### Selecting from crystals that contain nitrogen by band gap

Among 16 crystals that contain nitrogen, which one has a band gap of 1.597 eV, within 0.080 eV? To answer this, we calculate the band gap with PBE+D2 in Quantum ESPRESSO, one candidate after another. The crystal structures had been relaxed beforehand with PBEsol. We already know the mean atomic mass of all candidates. It is listed below.

```json
[
  {"candidate": "YAlN2", "structure": "P3m1", "mean atomic mass (u)": 36.0},
  {"candidate": "Ga2AsN", "structure": "R3m", "mean atomic mass (u)": 57.1},
  {"candidate": "CuAgN", "structure": "P-6m2", "mean atomic mass (u)": 61.8},
  {"candidate": "InAlN2", "structure": "P3m1", "mean atomic mass (u)": 42.5},
  {"candidate": "Y5AlN6", "structure": "P31m", "mean atomic mass (u)": 46.3},
  {"candidate": "ScAlInN3", "structure": "C2/m", "mean atomic mass (u)": 38.1},
  {"candidate": "Sc5AlN6", "structure": "P31m", "mean atomic mass (u)": 28.0},
  {"candidate": "Sc4AlN5", "structure": "R-3m", "mean atomic mass (u)": 27.7},
  {"candidate": "AlIn3As2N2", "structure": "Pm", "mean atomic mass (u)": 68.7},
  {"candidate": "Al2GaIn3N6", "structure": "Cm", "mean atomic mass (u)": 46.0},
  {"candidate": "YAlInN3", "structure": "C2/m", "mean atomic mass (u)": 45.5},
  {"candidate": "NbMoN2", "structure": "P-6m2", "mean atomic mass (u)": 54.2},
  {"candidate": "AlN", "structure": "wurtzite", "mean atomic mass (u)": 20.5},
  {"candidate": "ScN", "structure": "rock salt", "mean atomic mass (u)": 29.5},
  {"candidate": "NbN", "structure": "NiAs type", "mean atomic mass (u)": 53.5},
  {"candidate": "ScIn3N4", "structure": "Pm-3m", "mean atomic mass (u)": 55.7}
]
```

For crystals that contain nitrogen, earlier results indicate that the mean atomic mass and the band gap tend to move in opposite directions. This informs which candidate to try.

A first calculation, for AlIn3As2N2, gives a band gap of 0.000 eV. The result lies below the target. We therefore turn to a crystal with a lower mean atomic mass: Y5AlN6, at 46.3 u. Its value is 1.651 eV. This crystal meets the requirement, and the search ends.